We look for the biaxial strain in the (111) plane that brings the density of Fe5Co3 (Im-3m) to 8.791 g/cm³, with a tolerance of 0.040 g/cm³, using PBEsol calculations in VASP 6.6.1. Calculations can only be run at the following settings: -3, -1.5, 0, +1.5 and +3 %.

The first run, at 0 %, gives 8.605 g/cm³. The current value is too low, and stretching a crystal usually lowers its density. This points towards -1.5 %, where the result is 8.782 g/cm³. This result is close enough to the target, so no further runs are needed.